Our goal here: a volume per atom of 27.38 Å³ for Ta3SeI7 (P6_3mc), within 0.20 Å³, by choosing the right pressure. All runs are done with PBE+D3(BJ) in the unnamed code. The settings we are able to run are 0, 2, 4 and 8 GPa, and no others.

Starting at 0 GPa, we obtain 30.02 Å³.

It helps to remember that pressure lowers the volume per atom. Our value is too high, so 4 GPa is the next setting on the right side, and it gives 27.31 Å³. The result lies within the tolerance, which completes the search.